The aim is to find which of 11 crystals that contain tantalum has a Young's modulus of 444 GPa to within 10 GPa. Candidates are taken one at a time and calculated with PET-OMat-S in UPET 0.3.1. We start from results that are already available. Earlier calculations give the following values of volume per atom for the candidates.

```
candidate    structure  volume per atom (Å³)
Ta3NbAsP3           Cm                  16.4
HfTaNbN3          P3m1                  11.2
Ta3VCrC5           R3m                  10.3
Ta3Nb4N7        I4/mmm                  11.0
TiTaRu2        Heusler                  15.3
Ta4NbC5           R-3m                  11.3
HfTaNbC3          I4mm                  11.7
Ta3Co2NiSi3       P3m1                  15.2
Sc2TaNbN4        P-6m2                  10.9
TaSnS8            P422                  22.3
TaCu           WC type                  15.5
```

In crystals that contain tantalum, as earlier results show, the Young's modulus mostly decreases as the volume per atom becomes larger. This served as our guide in the search.

1. Our first candidate, Sc2TaNbN4, gives a Young's modulus of 461 GPa.
2. To bring the value down, we take Ta4NbC5, which has a larger volume per atom (11.3 Å³). This gives 442 GPa.

That is within tolerance: Ta4NbC5 gives 442 GPa, against a target of 444 GPa.